The search seeks, among 9 crystals that contain zinc, one with a maximum zone-centre phonon frequency without LO shift of 317.18 cm⁻¹ to within 20.00 cm⁻¹, calculating each candidate in turn with PBE+D3(BJ) in Quantum ESPRESSO.

The table lists the volume per atom of each candidate as obtained in earlier calculations.

| candidate | volume per atom (Å³) |
|---|---|
| ZnCdI2Br2 (Pmm2) | 34.08 |
| Mg2ZnCl6 (C2/m) | 21.84 |
| ZnO (zinc blende) | 12.05 |
| ZnSiN2 (R3m) | 10.49 |
| ZnGeN2 (R3m) | 11.68 |
| CaZnCl4 (P2/m) | 24.41 |
| ZnCdCl4 (P2/m) | 23.29 |
| MgZnCl4 (P2/m) | 21.70 |
| ZnS (wurtzite) | 19.40 |

Among crystals that contain zinc, a larger volume per atom has mostly gone with a lower maximum zone-centre phonon frequency without LO shift in earlier results. The choice of candidates follows this rule.

The first candidate, ZnO, gives a maximum zone-centre phonon frequency without LO shift of 374.70 cm⁻¹.

The value is too high. ZnS is calculated next, because its volume per atom of 19.40 Å³ is larger. The result is 340.78 cm⁻¹.

The last two results, joined by a straight line, point to a volume per atom near 24.51 Å³. Among those left, CaZnCl4 at 24.41 Å³ is closest, and it gives 285.41 cm⁻¹.

A straight line through the last two results puts the target at a volume per atom of about 21.54 Å³. Of those left, MgZnCl4 comes nearest (21.70 Å³) and gives 330.91 cm⁻¹.

This crystal is therefore the one sought, and the search ends.